**On the biaxial strain in the (0001) plane required for a given band gap of GeBi4Te7 (P-3m1)**

The aim is to find the biaxial strain in the (0001) plane at which the band gap of GeBi4Te7 (P-3m1) equals 0.72 eV, within a tolerance of 0.01 eV. The calculations use HSE06@PBE in GPAW. The crystal structures had been relaxed beforehand with rev-vdW-DF2. The set of settings at which calculations were possible is limited to -1, -0.5, 0 and +0.5 %.

The starting point is +0.5 %, for which the calculation returns 0.61 eV.
A value that is too low at an extreme setting leaves only one direction open. Accordingly, -0.5 % was examined next, and it gave 0.69 eV.
A straight line through the last two results reaches the target at about -0.88 %. The nearest available setting is -1 %, which gives 0.72 eV.
This lies within the tolerance around the target of 0.72 eV, and the search ends after three runs.